The question here is at which strain along [0001] under uniaxial stress the Fermi velocity of NbN (NiAs type) reaches 4.267 ×10⁵ m/s, within 0.020 ×10⁵ m/s. I answered it with PBE calculations in GPAW 26.7.0. These values were computed on structures that had already been relaxed with PBEsol. I should say that runs are possible at 0, +0.8, +1.6 and +2.4 % and at nothing in between.

The first setting tried was 0 %, and it gave 4.698 ×10⁵ m/s. The first run was at one end of the available settings, and its result came out too high. That leaves only the settings on one side, so the next run used +1.6 %, which gives 4.410 ×10⁵ m/s.

The linear estimate from the two latest runs is about +2.39 %. At +2.4 %, the nearest setting available, the result was 4.254 ×10⁵ m/s. That meets the target within the tolerance, so there was no need to go further. In all, the search used three runs.